# Dependence of the minimum direct gap of TiO2 (C2/m) on biaxial strain in the (100) plane

Sought: the biaxial strain in the (100) plane that gives TiO2 (C2/m) a minimum direct gap of 2.96 eV ± 0.01 eV. Method: PBEsol. Program: GPAW 26.7.0. Calculations are available only at -0.75, 0, +0.75 and +1.5 %.

An initial calculation at +1.5 % gives 2.92 eV.

Run 1 was placed at a boundary setting and returned a value below the target. All remaining candidates lie on one side of it. The next run, at +0.75 %, returned 2.96 eV. This satisfies the tolerance for the target value 2.96 eV, and the search ends after two runs.